Which of 13 crystals of space group P3m1 has a density of 4.832 g/cm³, within 0.200 g/cm³? To answer this, candidates are calculated one after another using PBE+D3(BJ) in GPAW 26.7.0.

The table below lists the known mean atomic mass of each candidate.

| candidate | mean atomic mass (u) |
|---|---|
| GaInBi2 | 150.6 |
| Zn2TeSe | 84.3 |
| Ta2Te3S | 129.5 |
| GaCuSb2Te5 | 112.8 |
| ZrVSe2S2 | 60.7 |
| MgCdPI | 73.6 |
| Sn5Se2S8 | 67.2 |
| NbReTe2Se2 | 115.4 |
| Re4TeSe5S2 | 111.0 |
| AlGaSbP | 62.4 |
| In2AgAu2 | 146.3 |
| Zr2W2Se3S5 | 78.9 |
| GaIn2P3 | 65.4 |

Previous results show a tendency, within crystals of space group P3m1, for a higher mean atomic mass to go with a higher density. This informs the order in which candidates are examined.

First to be calculated is Zn2TeSe, with a density of 5.537 g/cm³.

This is too high, so a crystal with a lower mean atomic mass comes next: Zr2W2Se3S5, whose mean atomic mass is 78.9 u. It gives 6.468 g/cm³.

The result for Zr2W2Se3S5 moved away from the target, against the rule of thumb, so the mean atomic mass is evidently not the only factor. The search continues. With the value above the target, a candidate with a lower mean atomic mass is needed, and ZrVSe2S2 (60.7 u) gives 4.965 g/cm³.

This crystal is therefore the one being looked for.